Here the question is which of 14 films with (100) faces has an electron affinity of 0.989 eV, within 0.100 eV. To answer it, I calculate the electron affinity with r2SCAN+D4 in VASP 6.6.1, one crystal at a time. The crystal structures used here had already been relaxed with r2SCAN. From earlier calculations I already know the band gap of each candidate:

| candidate | crystal structure | film | band gap (eV) |
|---|---|---|---|
| NaHS(100) | P2_1/m | 11.3 Å | 3.7 |
| Cd2TeSe(100) | P4/nmm | 8.3 Å | 1.3 |
| LaCuSeO(100) | P4/nmm | 8.0 Å | 1.8 |
| InI(100) | Cmcm | 9.5 Å | 2.0 |
| AlGa2P3(100) | C2 | 17.3 Å | 1.4 |
| AlGaInN3(100) | P2_1 | 9.8 Å | 1.7 |
| Al5As3P2(100) | I-4m2 | 7.9 Å | 1.5 |
| Ga3Sb2As(100) | I-4m2 | 8.5 Å | 0.7 |
| ZnCd2SeS2(100) | I-4m2 | 4.1 Å | 2.4 |
| NaMgSb(100) | P4/nmm | 11.5 Å | 1.3 |
| KAgSb2S4(100) | C2 | 17.1 Å | 1.5 |
| Al2InSb3(100) | I-4m2 | 6.7 Å | 0.3 |
| NaBF4(100) | Cmcm | 10.2 Å | 9.0 |
| MgSb2O6(100) | P4_2/mnm | 4.7 Å | 2.3 |

Earlier results on films with (100) faces link a larger band gap to a smaller electron affinity in most cases, and I rely on that when picking candidates.

My first calculation is for Ga3Sb2As(100), and it gives 4.081 eV. The result lies above the target. Next I take NaHS(100), with a larger band gap of 3.7 eV, and obtain 1.508 eV. Since the value is too high, I choose a crystal with a larger band gap, namely NaBF4(100) at 9.0 eV. Its result is 0.988 eV. So this is the crystal the search was after, and I stop here.